# Selecting from crystals of space group Cm by density

The aim is to find, among 12 crystals of space group Cm, one with a density of 5.676 g/cm³ (tolerance 0.100 g/cm³). Candidates are calculated one by one using PBEsol in VASP 6.6.1.

Known values of mean atomic mass for all candidates:

```
candidate	mean atomic mass (u)
ZrTi3Si8	38
AlGa4BSb6	87
CdCo3O4	44
Ti3VC2N2	31
Sn4Se5S3	80
Ge2BiSbTe2Se3	108
Si2SnC3	35
RbPTeH2O3	37
Mg5HgSe5S	62
Si10GeSn4C	53
Ge2TeS	76
HfTiSi3Ge	64
```

Earlier work on crystals of space group Cm suggests that their mean atomic masses and densities mostly rise together, a higher mean atomic mass going with a higher density. That guided the selection here. Sn4Se5S3 is calculated first and gives 5.302 g/cm³. The value is below the target, so AlGa4BSb6 is chosen for its higher mean atomic mass of 87 u. Its result is 5.428 g/cm³. Draw a straight line through the last two results. It reaches the target near a mean atomic mass of 101 u. The closest remaining candidate is Ge2BiSbTe2Se3 (108 u), and it gives 6.375 g/cm³. The search was closed at this point. Its rule, together with the values found so far, narrows the mean atomic mass of the crystal sought to between 87 u and 108 u. None of the candidates still untried lies within that range, and the closest result remains AlGa4BSb6's, at 5.428 g/cm³.